Among 13 crystals of space group P3m1, which one reaches a minimum direct gap of 4.65 eV within 0.10 eV? The minimum direct gap is calculated for a single candidate at a time, using SCAN in GPAW 26.7.0. The geometries were not relaxed in this step, but earlier with r2SCAN.

Each candidate comes with a known mean atomic mass, as listed below.

```
candidate   mean atomic mass (u)
SiSn                       73.40
Cd2HgS3                    86.93
ScGa2BN4                   31.41
Si3Ge                      39.22
ScGaN2                     35.67
MgZn2TeSe2                 73.43
Zn3SeS2                    56.54
Al5BN6                     19.15
Cd2HgSe3                  110.39
ZrSiC2                     35.83
ZnCdTe2                   108.25
Zn3BeS4                    41.67
MgZrN2                     35.89
```

For crystals of space group P3m1, earlier results suggest that the minimum direct gap is mostly smaller where the mean atomic mass is higher. We let this guide the search.

The first candidate is Zn3SeS2, and its minimum direct gap comes out as 2.03 eV.

That is too low, so next comes a crystal with a lower mean atomic mass: Al5BN6, whose mean atomic mass is 19.15 u. It gives 4.67 eV.

This is the crystal we were looking for, and the search ends here.